This example searches among 9 crystals of three elements. The goal is a minimum direct gap of 1.951 eV, within 0.100 eV. Each run calculates one candidate with r2SCAN in the unnamed code. From earlier calculations, each candidate has a known volume per atom. The table gives them.

| candidate | structure | volume per atom (Å³) |
|---|---|---|
| AlGa2N3 | R3 | 11.0 |
| Al3GaO6 | Cm | 9.7 |
| ScBiO4 | I-4 | 26.7 |
| Al5InP6 | C222 | 21.3 |
| Sr2Nb2O7 | C2/m | 17.8 |
| AlGa4N5 | R3m | 11.2 |
| BiVO4 | I4_1/a | 12.7 |
| Cd2HgS3 | P3m1 | 25.6 |
| Ce3ZrO8 | P4/mmm | 12.8 |

Among crystals of three elements, a larger volume per atom mostly goes with a smaller minimum direct gap. This is known from earlier results, and it guides our choice.

We start with Cd2HgS3. The result is 0.759 eV. This is too low. So we pick a crystal with a smaller volume per atom: Al5InP6, with 21.3 Å³. It gives 1.979 eV. The search ends here, since this crystal is the one we looked for.